This report tracks a search for the biaxial strain in the (100) plane that brings the strain normal to the plane of Ba3Al2Si2 (Immm) to -0.477 % within 0.100 %, using PBEsol in GPAW. Runs are possible only at -3, -1.5, +1.5 and +3 %.

Run 1 at -3 % gives 1.314 %. So far the result is too high, and a crystal that is stretched in a plane usually gets thinner across it. The search therefore moves to +1.5 %, giving -0.541 %. This meets the target: +1.5 %, with -0.541 %, after two runs. By interpolation, the value would be exactly -0.477 % at about +1.34 %.